## Finding the thickness of a film with (110) faces that gives Mg3BN3 (P4/mmm) a wanted minimum direct gap

For Mg3BN3 (P4/mmm), we search for the thickness of a film with (110) faces that yields a minimum direct gap of 2.4 eV, allowing a deviation of 0.1 eV. Each trial is a calculation with HSE12s in VASP. It should be kept in mind that the geometries come from a prior relaxation with HSE06. The settings available for the runs are limited to 4.4, 6.5, 8.7 and 10.9 Å.

Starting at 8.7 Å, we obtain 2.0 eV. The value so far lies below the target. Since one run cannot show the direction to go, we try 10.9 Å next and obtain 1.9 eV. The direction proved wrong, so we go to the other side, to 6.5 Å, where the result is 2.1 eV. The previous step moved toward the target without reaching it. We therefore continue to 4.4 Å, where the result is 2.4 eV. This meets the target of 2.4 eV within the tolerance, and so the search is finished.